# Screening crystals that contain phosphorus for a target maximum zone-centre phonon frequency without LO shift

This search goes through 15 crystals that contain phosphorus, one at a time, until one shows a maximum zone-centre phonon frequency without LO shift of 362 cm⁻¹ within 20 cm⁻¹. Method: MACE-MPA-0 in MACE.

From earlier calculations, mean nearest-neighbour distance for each candidate is as follows.

```
candidate     structure  mean nearest-neighbour distance (Å)
Al2GaAs2P          Imm2                                2.413
MnRuP2           Pmn2_1                                2.312
KSrNbPO6          F-43m                                1.989
Rh2P       antifluorite                                2.391
GaP         zinc blende                                2.385
La2P             I4/mmm                                3.045
AlGa7P6N2           R3m                                2.222
TiP            P6_3/mmc                                2.503
TiPtSiP          P4/nmm                                2.588
Zn2GaPN4            I-4                                1.803
FeIrP              Amm2                                2.251
AlB3P2N2            R3m                                1.785
GaBSbP             Pmm2                                2.176
Y4P2O3            P-6m2                                2.440
HfP2S6             Fdd2                                2.091
```

Guide for the choice: in earlier results for crystals that contain phosphorus, mean nearest-neighbour distance and maximum zone-centre phonon frequency without LO shift mostly move in opposite directions, a larger mean nearest-neighbour distance with a lower maximum zone-centre phonon frequency without LO shift.

A first calculation for Y4P2O3 gives 533 cm⁻¹.

That is too high, so the next candidate should have a larger mean nearest-neighbour distance: TiPtSiP, with 2.588 Å, which gives 285 cm⁻¹.

A linear estimate from the last two results points to a mean nearest-neighbour distance near 2.542 Å. The closest remaining candidate is TiP, at 2.503 Å, which gives 350 cm⁻¹.

This is the crystal sought, and the search ends.